We want a crystal with an ionisation energy of 5.276 eV, within 0.100 eV, from a list of 13 films that contain silver. Method: PBEsol, program: unnamed code, one candidate per run.

The table below gives the mean nearest-neighbour distance of each candidate, taken from earlier calculations.

```
candidate,crystal structure,film,mean nearest-neighbour distance (Å)
InCdAgSe3(010),Cm,6.4 Å,2.556
AlAgO2(10-10),P6_3/mmc,10.0 Å,1.931
LiAgF4(001),P2_1/c,4.0 Å,1.870
Ag2O3(110),Fdd2,12.1 Å,1.981
BaAgP(11-20),P6_3/mmc,6.6 Å,2.697
Ag2SiSe3(100),Cmc2_1,6.0 Å,2.363
AgCl(110),rock salt,9.6 Å,2.657
AgGaS2(110),I-42d,14.0 Å,2.312
InAg2BS4(100),I-4,8.3 Å,2.102
Na2Ag3Cl5(010),C2/m,7.9 Å,2.568
Ag2GeTeS2(010),Imm2,11.9 Å,2.358
CeYAg2Se4(100),C2/m,12.3 Å,2.705
AgSbS(100),Pnma,12.3 Å,2.445
```

In earlier results for films that contain silver, those with a larger mean nearest-neighbour distance mostly showed a lower ionisation energy. So we lean on the mean nearest-neighbour distance when choosing.

First candidate: InCdAgSe3(010), with an ionisation energy of 5.434 eV.

Since the value exceeds the target, the next candidate is Na2Ag3Cl5(010), whose mean nearest-neighbour distance is larger at 2.568 Å. Its result is 5.310 eV.

So this crystal is the one the search was after. Done after two runs.